The formation energy of crystals of space group I4/mmm that contain oxygen and the choice of a crystal

Calculations with PBEsol in the unnamed code are used to find which of 10 crystals of space group I4/mmm that contain oxygen has a formation energy of -1.1351 eV/atom, within 0.0600 eV/atom. They are made for one candidate at a time. Earlier calculations give the volume per atom of every candidate. These values are collected in the following table.

```
candidate      volume per atom (Å³)
Mg3Zn2O5                       9.50
Zn3Ge2As2O2                   15.31
Sr2Ti2Bi2OF2                  19.82
Ca2GeO4                       11.61
Sr2Ti2As2OF2                  17.23
Ba2Fe2Se2Cl2O                 21.20
Ba8Bi4H2O                     33.93
CrRe2MoO12                    12.84
Ba2CaNb4PbO12                 13.21
Sr3Al2O6                      12.75
```

Earlier results for crystals of space group I4/mmm that contain oxygen show that those with a larger volume per atom mostly have a higher formation energy. This guides the choice of the next candidate. First we calculate Sr2Ti2Bi2OF2, which gives -2.1899 eV/atom. To bring the value up, we move to a larger volume per atom and take Ba8Bi4H2O, at 33.93 Å³. The calculation gives -1.1646 eV/atom. This crystal is therefore the one we were looking for.